CdI2 (single layer): biaxial strain in its plane required for a given ionisation energy

The question was at which biaxial strain in its plane the ionisation energy of CdI2 (single layer) would be 6.282 eV, with a tolerance of 0.030 eV. It was answered by runs with PBEsol+D3 in SIESTA 5.4.2. At no setting other than -3, -1.5, 0, +1.5 and +3 % was a run possible.

The first run, at 0 %, gave 6.048 eV.

With the result too low and no direction yet known, the next run was placed at +3 %. It gave 6.279 eV.

This lay within the tolerance, and no further settings were tried.